This entry tracks the search for the pressure that brings the mean nearest-neighbour distance of BaSi (Cmcm) to 2.947 Å, within 0.002 Å, using PBE calculations in GPAW. Keep in mind that results exist only at 0, 0.5, 1 and 1.5 GPa.

Starting at 0.5 GPa, we get 2.951 Å. The value so far is too high. Since pressure usually brings the atoms closer together, the next setting to try is 1 GPa, which gives 2.940 Å. This search has no setting that works. The target of 2.947 Å sits between the results for 0.5 GPa and 1 GPa, which are next to each other among the available settings, and neither is close enough. Of the two, 0.5 GPa comes nearest with 2.951 Å. A linear interpolation gives about 0.68 GPa for the target.